## Finding the right biaxial strain in the plane normal to [111] for a chosen shortest interatomic distance in GaSb (zinc blende)

The question here is which biaxial strain in the plane normal to [111] brings the shortest interatomic distance of GaSb (zinc blende) to 2.580 Å, within 0.002 Å. We answer it with LDA calculations in the unnamed code. Only -2.5, -0.42, 0 and +0.83 % are available as settings for the runs.

The search opens at +0.83 %, with a result of 2.621 Å. The value so far is too high. Since stretching a crystal usually moves its atoms apart, the next setting to try is 0 %, which gives 2.619 Å.

That step went the right way but not far enough, so the next run is at -0.42 %, further on. It gives 2.612 Å. On a straight line through the last two points, the target sits at about -2.34 %. The closest setting available is -2.5 %, with a result of 2.579 Å. With this result inside the tolerance, the search is complete after four runs.